The aim is to find the biaxial strain in the (010) plane at which Zr2Hf2CuAu (C2/m) has a density of states near the Fermi level of 0.638 states/eV per atom, to within 0.004 states/eV per atom. Calculations use LDA in SIESTA. Structures used here come from earlier relaxations with PBEsol. We can run the calculation at -4.5, -3, -1.5 and 0 %, but not at any other setting.

Starting from 0 %, the calculation returns 0.552 states/eV per atom.
Run one was made at the edge of the available settings. Its value was too low, which leaves settings on one side only. Setting −1.5 % comes next and gives 0.555 states/eV per atom.
The value moved toward the target without reaching it. At −3 %, further on, the result is 0.573 states/eV per atom.
The change was in the right direction but too small. The next run, at −4.5 %, yields 0.637 states/eV per atom.
That meets the target of 0.638 states/eV per atom within the tolerance. The search ends after four runs.